## Selecting among films that contain potassium a crystal with a chosen electron affinity

Here we search 9 films that contain potassium for one with an electron affinity of 0.888 eV, accepting a deviation of 0.060 eV. The calculations, made one candidate at a time, use PBE0@PBE in GPAW. These calculations start from crystal structures that had been relaxed with PBE.

For each candidate, the band gap is known from earlier calculations and is shown below.

<table>
<tr><th>candidate</th><th>crystal structure</th><th>film</th><th>band gap (eV)</th></tr>
<tr><td>KI(110)</td><td>CsCl type</td><td>12.3 Å</td><td>4.69</td></tr>
<tr><td>K3BrCl2(001)</td><td>Immm</td><td>6.9 Å</td><td>5.87</td></tr>
<tr><td>KIO4(001)</td><td>I4_1/a</td><td>6.5 Å</td><td>5.49</td></tr>
<tr><td>KClO4(001)</td><td>Pnma</td><td>11.2 Å</td><td>8.19</td></tr>
<tr><td>KNaTe(001)</td><td>Pnma</td><td>18.8 Å</td><td>3.21</td></tr>
<tr><td>KF(001)</td><td>rock salt</td><td>8.1 Å</td><td>7.75</td></tr>
<tr><td>KCl(110)</td><td>–</td><td>11 Å, K at the surface</td><td>6.30</td></tr>
<tr><td>KLaPdO3(100)</td><td>C2/m</td><td>6.5 Å</td><td>2.82</td></tr>
<tr><td>K2Sn2SbAs(11-20)</td><td>P3m1</td><td>6.5 Å</td><td>1.41</td></tr>
</table>

It helps to know a trend seen in earlier results for films that contain potassium: a larger band gap usually comes with a smaller electron affinity. We rely on this trend when picking candidates.

The first candidate is K3BrCl2(001), with a calculated electron affinity of 1.000 eV. The result exceeds the target. Following the rule of thumb, we move to a larger band gap and calculate KF(001), whose band gap is 7.75 eV. The result is 0.430 eV. A linear estimate from the last two results suggests a band gap of roughly 6.24 eV. Among those left, KCl(110) is the nearest, at 6.30 eV. Its result is 0.912 eV. Since the value lies within the tolerance, this is the crystal we set out to find. In total the search required three runs.